# A search over crystals that contain indium for a given band gap

Which of these 10 crystals that contain indium has a band gap of 1.104 eV, within 0.080 eV? To find out, I calculate the band gap for one candidate at a time with PW91 in Quantum ESPRESSO. These values were computed on structures that had already been relaxed with PBEsol. The table below gives the known mean atomic mass of each candidate.

```
candidate            mean atomic mass (u)
In2Ag3Au3 (Pmm2)                      143
AlIn3Bi4 (P3m1)                       151
AlInO3 (P6_3/mmc)                      38
Sc3In2N5 (I4/mmm)                      43
Al4GaInP6 (C222)                       40
YGaIn2N4 (I-4)                         56
AlGaInSb3 (P3m1)                       96
GaInN2 (P4/mmm)                        53
YSc3Ga3In2N9 (P31m)                    44
GaInAsP (R3m)                          73
```

For crystals that contain indium, earlier results suggest that the mean atomic mass and the band gap mostly move in opposite directions: a higher mean atomic mass tends to mean a smaller band gap. I chose the candidates with this in mind. The first calculation, for AlIn3Bi4, gave 0.000 eV. That is too low, so the next candidate has a lower mean atomic mass: AlGaInSb3, with 96 u. It gave 0.000 eV. Since the result is below the target, I moved to a lower mean atomic mass and took YSc3Ga3In2N9 (44 u), which gave 1.882 eV. A linear estimate from the last two results points to a mean atomic mass of about 65 u. I took GaInAsP, the nearest of those left with 73 u, and got 0.000 eV. The linear estimate from the last two results is a mean atomic mass of about 56 u. The remaining candidate nearest to that is YGaIn2N4, at 56 u, and it gave 1.064 eV. With 1.064 eV, YGaIn2N4 meets the target of 1.104 eV. In all, this took five runs.